### A numerical search through films that contain zinc for a wanted work function

I want to find, among 11 films that contain zinc, one with a work function of 3.71 eV, within 0.06 eV. I compute the candidates one after another with AM05 in SIESTA. Known values of the mean nearest-neighbour distance, from earlier calculations, for each candidate:

```
candidate	crystal structure	film	mean nearest-neighbour distance (Å)
ZnSnSb2(110)	I-42d	6.6 Å	2.70
LiZn2Hg(0001)	–	7 Å, Zn at the surface	2.73
MgZn(100)	–	8 Å, Mg at the surface	2.74
Mg3Zn5Al2(100)	–	8 Å, Al at the surface	2.69
Zn3SeO2(10-10)	–	8 Å, Se at the surface	2.03
Ti3ZnFe2(110)	–	12 Å, Zn at the surface	2.51
MgZn3O4(010)	Amm2	3.9 Å	1.91
Mg3Zn5In2(100)	–	8 Å, In at the surface	2.75
La2ZnCd(110)	–	11 Å, Zn at the surface	3.18
VZn3(111)	Cu3Au type	4.3 Å	2.47
ZnAl4Cu(100)	I422	12.4 Å	2.52
```

Earlier results for films that contain zinc show that those with a larger mean nearest-neighbour distance mostly have a smaller work function. I use this to guide the choice of the next candidate.

My first calculation is for Mg3Zn5Al2(100). It gives 4.07 eV.

The value is above the target. I move to Mg3Zn5In2(100), whose mean nearest-neighbour distance is larger (2.75 Å), and obtain 3.84 eV.

Since the result exceeds the target, I choose La2ZnCd(110), with a larger mean nearest-neighbour distance of 3.18 Å. It yields 2.13 eV.

Search closed without a match. From the results so far and the rule that guided the search, the wanted crystal should have a mean nearest-neighbour distance between 2.75 Å and 3.18 Å, but none of the untried candidates falls in that range. The closest result was that of Mg3Zn5In2(100), at 3.84 eV.